## Screening crystals of two elements for a target minimum direct gap

Task: find which of 13 crystals of two elements has a minimum direct gap of 4.4 eV, within 0.3 eV. The minimum direct gap is calculated for one candidate at a time with GLLB-SC in GPAW. Structure relaxation was done separately, with PBE.

Candidates and their known mean atomic mass:

| candidate | mean atomic mass (u) |
|---|---|
| CdSe (wurtzite) | 95.7 |
| SiO2 (Pna2_1) | 20.0 |
| LiO (P6_3/mmc) | 11.5 |
| CdSe (zinc blende) | 95.7 |
| SiGe (P3m1) | 50.4 |
| ZnCl2 (rutile) | 45.4 |
| Al2S3 (R-3c) | 30.0 |
| LiC (Immm) | 9.5 |
| SiGe5 (P3m1) | 65.2 |
| Al4C3 (R-3m) | 20.6 |
| LiCl (NiAs type) | 21.2 |
| ZrO2 (Pnma) | 41.1 |
| HfS2 (Fd-3m) | 80.9 |

In earlier results on crystals of two elements, mean atomic masses and minimum direct gaps mostly move in opposite directions, a higher mean atomic mass going with a smaller minimum direct gap. The search relies on this.

1. The search starts with LiC, whose minimum direct gap comes out as 6.0 eV.
2. To lower the result, LiCl is tried, with a higher mean atomic mass of 21.2 u. It gives 10.3 eV.
3. The step to LiCl led away from the target, which shows that mean atomic mass is only a rough guide. The search proceeds. Since the value is too high, the next candidate is HfS2, whose mean atomic mass is higher (80.9 u). Result: 1.7 eV.
4. Linear estimate: mean atomic mass of about 62.2 u. Nearest remaining candidate: SiGe5 (65.2 u), giving 0.2 eV.
5. The result for SiGe5 moved away from the target, against the rule of thumb, so mean atomic mass is not all that counts. The search continues. To raise the result, Al2S3 is tried, with a lower mean atomic mass of 30.0 u. It gives 4.5 eV.

With this crystal the target 4.4 eV is met, and the search ends after five runs.